## Selection of crystals of space group Pm that contain arsenic with a given formation energy

Which of 8 crystals of space group Pm that contain arsenic has a formation energy of −0.308 eV/atom, within 0.010 eV/atom? The formation energy is calculated with r2SCAN in the unnamed code, one candidate at a time.

The table below lists the volume per atom of each candidate from earlier calculations.

```
candidate	volume per atom (Å³)
Ga6SbAs2P3	22.4
In4SbAsP2	28.7
Al3Ga2InAs6	23.7
AlInBiAs	30.1
AlGa2InSb2As2	27.2
AlIn5Sb4AsN	29.1
Ga4SbAsP2	22.9
Al4SbAsP2	23.2
```

For crystals of space group Pm that contain arsenic, earlier results indicate that the formation energy is mostly higher where the volume per atom is larger. The choice of candidates follows this.

A first calculation for Al3Ga2InAs6 gives −0.520 eV/atom. Being below the target, this calls for a larger volume per atom. In4SbAsP2, at 28.7 Å³, gives −0.300 eV/atom. With a result inside the tolerance, this is the crystal sought, found after two runs.